## Tuning the volume per atom of SiSn3C4 (P-43m) by biaxial strain in the (001) plane

At which biaxial strain in the (001) plane does SiSn3C4 (P-43m) reach a volume per atom of 14.847 Å³, within 0.020 Å³? We answer this with PET-OMat-S calculations in UPET 0.3.1. Any run has to use one of -0.5, 0, +0.5 and +1 %.

At +0.5 %, the first result is 14.797 Å³.

So far the result is too low. Given that stretching a crystal usually gives it more volume, +1 % is the natural next step, and it gives 14.884 Å³. Neither +0.5 % nor +1 %, which are neighbours among the available settings, gives a result within the tolerance, although 14.847 Å³ lies between the two. Of these, +1 % is closer, with 14.884 Å³. A linear estimate places the target near +0.79 %.